We look for a crystal with a band gap of 2.142 eV, give or take 0.100 eV, among 11 crystals of three elements. The band gap is computed for one candidate after another, with HSE06 in VASP 6.6.1. All calculations start from structures relaxed with PBEsol. The table below lists the mean atomic mass of each candidate, which is already known.

\begin{tabular}{lrr}
\hline
candidate & structure & mean atomic mass (u) \\
\hline
Al5Sb3As2 & I-4m2 & 65 \\
Al3As2P & Imm2 & 44 \\
Al2GaP3 & P3m1 & 36 \\
Cu3SbTe4 & Pmm2 & 103 \\
Pb2SeS & P4mm & 131 \\
CuBS2 & I-42d & 35 \\
ScTaO4 & Pnc2 & 48 \\
Ta3SbSe10 & P4mm & 104 \\
Y7GaN8 & P-6m2 & 50 \\
WMoO6 & Pmm2 & 47 \\
Al3InS4 & Pm & 41 \\
\hline
\end{tabular}

In earlier results for crystals of three elements, the ones whose mean atomic mass is higher mostly have a band gap that is smaller, so the mean atomic mass is a useful guide here. To start, we calculate Pb2SeS and get 0.626 eV. Too low a value calls for a lower mean atomic mass. The candidate Ta3SbSe10, with 104 u, is calculated next and gives 0.000 eV. With Ta3SbSe10, the result went the wrong way despite the rule of thumb. The mean atomic mass is not the whole story, but we continue. Since the result is too low, Y7GaN8 is chosen next for its lower mean atomic mass of 50 u. The result is 2.074 eV. That fits the target of 2.142 eV, so this crystal is the answer.